Among 11 films that contain gallium, one is sought with an ionisation energy of 5.60 eV, within 0.10 eV. Since each ionisation energy must be calculated with LDA in SIESTA, the candidates are taken one by one. Before the present calculations, all structures were relaxed with PBEsol.

Values of the band gap from earlier calculations are available for all candidates and are listed below.

| candidate | crystal structure | film | band gap (eV) |
|---|---|---|---|
| AlGaInSb3(11-20) | P3m1 | 8.9 Å | 0.744 |
| Ga3In2P5(11-20) | R3m | 5.9 Å | 0.428 |
| GaCuS2(11-20) | P3m1 | 7.5 Å | 1.181 |
| ScZnGaO4(11-20) | R3m | 4.9 Å | 2.581 |
| Ga2O3(100) | C2/m | 17.9 Å | 2.111 |
| GaSb(110) | zinc blende | 17.3 Å | 0.429 |
| Al2GaIn2As5(11-20) | R3m | 4.1 Å | 1.722 |
| AlGa2In2P5(11-20) | R3m | 4.0 Å | 1.867 |
| Li3Al2GaO6(100) | C2/m | 8.7 Å | 2.396 |
| Al4GaSb2As3(11-20) | R3m | 8.3 Å | 0.848 |
| NbGaO4(100) | C2/m | 17.9 Å | 3.210 |

The choice is guided by earlier results for films that contain gallium, which show that those with a larger band gap mostly have a higher ionisation energy. The first candidate is AlGaInSb3(11-20), and its ionisation energy comes out as 4.75 eV. This is too low, so a crystal with a larger band gap is chosen next: Al2GaIn2As5(11-20), with a band gap of 1.722 eV. It gives 5.49 eV. The last two results indicate, by a linear estimate, a band gap of roughly 1.867 eV. Among those left, AlGa2In2P5(11-20) with 1.867 eV is nearest, and its result is 5.62 eV. This crystal is therefore the one that was sought, and the search ends here.